### Setting the biaxial strain in the (10-10) plane to match a wanted density for HfTiN2 (P-6m2)

We want to find the biaxial strain in the (10-10) plane at which HfTiN2 (P-6m2) has a density of 9.70 g/cm³, give or take 0.01 g/cm³. The runs use CHGNet 0.3.0 in the chgnet package. You can choose from -3, -2, -1 and 0 %. Other settings cannot be run.

Running at −2 % first, we obtain 9.79 g/cm³. Running 0 % next gives 9.62 g/cm³. This setting was chosen because the value was too high and stretching a crystal usually lowers its density.

The last two results, joined by a straight line, point to about −0.9 %. Running at the nearest available setting, −1 %, gives 9.70 g/cm³. This is within the tolerance of the target, so the search stops here.